# Target density for Ta2WMo2 (C2/m): search over biaxial strain in the (001) plane

At which biaxial strain in the (001) plane does the density of Ta2WMo2 (C2/m) reach 14.584 g/cm³, within 0.010 g/cm³? We answer this with EAM calculations in LAMMPS 22 Jul 2025. The available runs cover 0, +0.5, +1 and +1.5 % and no other settings.

The first run, at +1 %, gives 14.671 g/cm³.

So far the result is too high. It is known that stretching a crystal usually lowers its density. This points to +1.5 % as the next setting, which yields 14.583 g/cm³.

The result is close enough to 14.584 g/cm³, and no further runs are needed.